Search for a target mean nearest-neighbour distance among crystals with the rutile structure

Which of 12 crystals with the rutile structure has a mean nearest-neighbour distance of 2.8011 Å, within 0.0400 Å? The mean nearest-neighbour distance is calculated with PET-OMat-S+D3(BJ) in UPET 0.3.1, one candidate at a time.

The table below gives the known mean atomic mass of every candidate.

```json
[
  {"candidate": "Li2S", "mean atomic mass (u)": 15.31},
  {"candidate": "MgF2", "mean atomic mass (u)": 20.77},
  {"candidate": "SnO2", "mean atomic mass (u)": 50.24},
  {"candidate": "TiO2", "mean atomic mass (u)": 26.62},
  {"candidate": "SiSe2", "mean atomic mass (u)": 62.01},
  {"candidate": "SiO2", "mean atomic mass (u)": 20.03},
  {"candidate": "ZnF2", "mean atomic mass (u)": 34.46},
  {"candidate": "HfO2", "mean atomic mass (u)": 70.16},
  {"candidate": "GeO2", "mean atomic mass (u)": 34.88},
  {"candidate": "Cs2S", "mean atomic mass (u)": 99.29},
  {"candidate": "SeI2", "mean atomic mass (u)": 110.92},
  {"candidate": "SI2", "mean atomic mass (u)": 95.29}
]
```

Earlier results for crystals with the rutile structure show that those with a higher mean atomic mass mostly have a larger mean nearest-neighbour distance. This trend guides the choice of candidates.

Starting with HfO2, the result is 2.0867 Å.

The result falls short of the target. The next candidate therefore has a higher mean atomic mass: SeI2 (110.92 u), which gives 2.8102 Å.

This crystal satisfies the tolerance and is the one looked for, and the search concludes after two runs.